This search looked among 12 sheets that contain sulfur for one with an interlayer binding energy of 0.5652 J/m², within 0.0200 J/m². Candidates were calculated one after another using MACE-MPA-0+D3(BJ) in MACE.

Earlier calculations had already given the layer spacing for every candidate, as shown in the following table.

```
candidate                            form  layer spacing (Å)
GaInS2          parallel, S over a hollow              7.978
GaInSeS            turned 180°, Se over S              8.637
MoS2               turned 180°, S over Mo              6.134
SnS2                  parallel, S over Sn              5.707
WSeS         turned 180°, S over a hollow              6.294
SiSnCS               parallel, Sn over Sn              7.551
WTeS         turned 180°, S over a hollow              6.429
WS2                 turned 180°, S over W              6.114
Ga2SeS                parallel, S over Ga              7.974
ZrS2       turned 180°, S over a deeper S              5.861
InS          turned 180°, S over a hollow              8.232
MoTeS        turned 180°, S over a hollow              6.491
```

For sheets that contain sulfur, earlier results indicated that the interlayer binding energy is mostly lower where the layer spacing is larger. This was used to pick candidates.

The first calculation, for WS2, gave an interlayer binding energy of 0.5950 J/m². The value exceeded the target, so the search moved to a larger layer spacing, taking WSeS (6.294 Å). It gave 0.5460 J/m². The search ended here, since this crystal was the one being looked for.